The target was a Young's modulus of 16 GPa, within 4 GPa, among 9 crystals that contain indium. Calculations used MACE-MPA-0 in MACE, one candidate at a time.

The table below records the mean nearest-neighbour distance of each candidate, taken from earlier calculations.

\begin{tabular}{lrr}
\hline
candidate & structure & mean nearest-neighbour distance (Å) \\
\hline
InCo4Ge3 & R3 & 2.41 \\
AlGaIn2O6 & P-6m2 & 1.98 \\
In2ICl & P4/mmm & 3.40 \\
InP & rock salt & 2.76 \\
GaIn2SbAs2 & P-3m1 & 2.82 \\
AlGa2In3P6 & Cm & 2.45 \\
InCu3S3 & R-3 & 2.41 \\
Al2In2SbAs2P & P1 & 2.51 \\
Zr4Hf3In & Pmm2 & 3.13 \\
\hline
\end{tabular}

Among crystals that contain indium, a larger mean nearest-neighbour distance had mostly gone with a lower Young's modulus in earlier results. The search used this as a guide, within crystals that contain indium only.

The first calculation, for InCu3S3, returned 62 GPa.

Since the value exceeded the target, InP was chosen for its larger mean nearest-neighbour distance of 2.76 Å. Its result was 96 GPa.

InP did not follow the rule of thumb: its result moved away from the target. Factors besides the mean nearest-neighbour distance played a part, and further candidates were calculated. Since the value exceeded the target, In2ICl was chosen for its larger mean nearest-neighbour distance of 3.40 Å. Its result was 16 GPa.

With this result inside the tolerance, the crystal was identified and no further candidates were examined. The search used three runs.